The mean nearest-neighbour distance of CdHgTeSe (P3m1) is to be brought to 2.710 Å, within 0.001 Å. The required biaxial strain in the (0001) plane is found by runs with r2SCAN, done in the unnamed plane-wave code. Calculations can be carried out at -3, -2, -1 and 0 %, and at no other settings.

The search is started at -1 %. The result is 2.701 Å.
0 % is chosen next. The reason is that the current value is too low and stretching a crystal usually moves its atoms apart. The run at 0 % gives 2.710 Å.
The target of 2.710 Å is therefore reached within the tolerance. The search stops here.